This search runs through 10 crystals that contain copper, one r2SCAN calculation in VASP at a time, until an entropy at 298 K of 24.55 J/(K·mol of atoms), within 0.60 J/(K·mol of atoms), turns up. For each candidate, the table lists the mean atomic mass, which is known beforehand.

```json
[
  {"candidate": "InCuSe2 (I-42d)", "mean atomic mass (u)": 84},
  {"candidate": "Cu3PSe4 (P-43m)", "mean atomic mass (u)": 67},
  {"candidate": "Ca2CuO3 (Immm)", "mean atomic mass (u)": 32},
  {"candidate": "Al2Cu (antifluorite)", "mean atomic mass (u)": 39},
  {"candidate": "Cu2HgSiTe4 (I-42m)", "mean atomic mass (u)": 108},
  {"candidate": "Sr2CuO3 (Immm)", "mean atomic mass (u)": 48},
  {"candidate": "GaInCu2Se4 (I-4)", "mean atomic mass (u)": 78},
  {"candidate": "Al2Cu (I4/mcm)", "mean atomic mass (u)": 39},
  {"candidate": "GaCuSe2 (I-42d)", "mean atomic mass (u)": 73},
  {"candidate": "Cu2HgSiSe4 (I-42m)", "mean atomic mass (u)": 84}
]
```

Earlier results for crystals that contain copper show that those with a higher mean atomic mass mostly have a higher entropy at 298 K as well. This trend guides the choice of candidates.

We begin with InCuSe2, which gives 39.75 J/(K·mol of atoms). Too high. We turn to Ca2CuO3, whose mean atomic mass is lower at 32 u, and obtain 20.88 J/(K·mol of atoms). To raise the value, we try Sr2CuO3, with a mean atomic mass of 48 u, which is higher. It returns 24.43 J/(K·mol of atoms). The result meets the target of 24.55 J/(K·mol of atoms), so this crystal is the answer.